# A wanted longitudinal speed of sound among crystals of space group Cc

The search covers 12 crystals of space group Cc and looks for a longitudinal speed of sound of 3.93 km/s ± 0.20 km/s. Each candidate gets its own PET-OMat-S calculation in UPET.

For every candidate, the mean atomic mass is known in advance:

```json
[
  {"candidate": "ZnCdHgTe3", "mean atomic mass (u)": 126.9},
  {"candidate": "AlInBSb3", "mean atomic mass (u)": 86.3},
  {"candidate": "TiMoN2", "mean atomic mass (u)": 43.0},
  {"candidate": "YAlGaN3", "mean atomic mass (u)": 37.9},
  {"candidate": "In3AsP2", "mean atomic mass (u)": 80.2},
  {"candidate": "Na3BSe2S", "mean atomic mass (u)": 38.5},
  {"candidate": "In2AuSb3", "mean atomic mass (u)": 132.0},
  {"candidate": "NbGaBi", "mean atomic mass (u)": 123.9},
  {"candidate": "Ni3IrSi4", "mean atomic mass (u)": 60.1},
  {"candidate": "NbVO5", "mean atomic mass (u)": 32.0},
  {"candidate": "ZrHfSi3", "mean atomic mass (u)": 70.8},
  {"candidate": "Nb3AsP2", "mean atomic mass (u)": 69.3}
]
```

For crystals of space group Cc, earlier results link a higher mean atomic mass to a lower longitudinal speed of sound in most cases. The search uses this to pick candidates.

For NbVO5, the first candidate, the calculation gives 6.20 km/s.

Since the value is too high, we choose In3AsP2, whose mean atomic mass is higher at 80.2 u. Its result is 4.40 km/s.

A straight line through the last two results puts the target at a mean atomic mass of about 92.8 u. Of the remaining candidates, AlInBSb3 comes closest (86.3 u) and gives 4.23 km/s.

The result exceeds the target. We move to a higher mean atomic mass and pick NbGaBi (123.9 u), which gives 3.91 km/s.

The value falls within the tolerance, which makes this the crystal the search looks for.